At which pressure does the density of Mg2Zn3O5 (R-3m) come to 5.60 g/cm³, within 0.01 g/cm³? Runs with SevenNet-0 in SevenNet 0.13.0 were made to find out. Only the settings 0, 3, 6 and 9 GPa were available for the runs.

At 9 GPa, the first run gave 5.70 g/cm³.

With the value so far too high, the search moved to the side indicated by the physics, because pressure raises the density. The run at 6 GPa gave 5.61 g/cm³.

This was within the tolerance, and the search ended after two runs.